## Tuning the mean nearest-neighbour distance of MgHgSe2 (P3m1) by strain along [1-100] under uniaxial stress

At which strain along [1-100] under uniaxial stress does the mean nearest-neighbour distance of MgHgSe2 (P3m1) come to 2.6373 Å, within 0.0006 Å? I settle this with SevenNet-l3i5 calculations in SevenNet. I can run the calculations only at the following settings: -2.25, -1.5, -0.75 and 0 %.

I start at 0 %. The result is 2.6453 Å.
So far the value is too high. It is known that stretching a crystal usually moves its atoms apart. I therefore choose -0.75 % as the next setting and obtain 2.6413 Å.
Drawing a straight line through the last two runs puts the target at roughly -1.50 %. I take -1.5 %, the nearest available, and get 2.6375 Å.
That meets the target of 2.6373 Å within the tolerance, and the search ends after three runs.

The following table records each of the runs above, in the order in which they were made.

```
strain (%)	mean nearest-neighbour distance (Å)
0	2.6453
-0.75	2.6413
-1.5	2.6375
```